Searching crystals that contain lead for a chosen refractive index

Which of 12 crystals that contain lead has a refractive index of 2.50, within 0.03? To find out, we calculate the refractive index with PBE in the unnamed plane-wave code, one candidate at a time. Previous calculations provide a starting point: the minimum direct gap of each candidate, shown here.

| candidate | structure | minimum direct gap (eV) |
|---|---|---|
| Cs2Pb2I3Cl3 | P-4m2 | 1.894 |
| PbI2 | rutile | 2.196 |
| Si4GePbN8 | Pm | 1.560 |
| SrPb2F6 | I4/mmm | 4.473 |
| Ca3PbF8 | P4/mmm | 4.728 |
| PbZrO3 | P4mm | 2.698 |
| Pb2BrClF2 | P4mm | 3.020 |
| PbCl2 | rutile | 3.229 |
| PbF2 | fluorite | 4.563 |
| SnPbO3 | cubic perovskite | 2.064 |
| SrPbCl4 | R-3m | 4.148 |
| PbBr2 | rutile | 2.766 |

Previous results give us a rule of thumb for crystals that contain lead. When their minimum direct gap is larger, their refractive index is mostly lower, and this guides the choice. SrPbCl4 goes first, and its refractive index comes out at 1.92. The result is below the target, so we turn to a crystal with a smaller minimum direct gap, namely SnPbO3 (2.064 eV), which gives 2.51. With this result, the search is over: this is the crystal we wanted, found after two runs.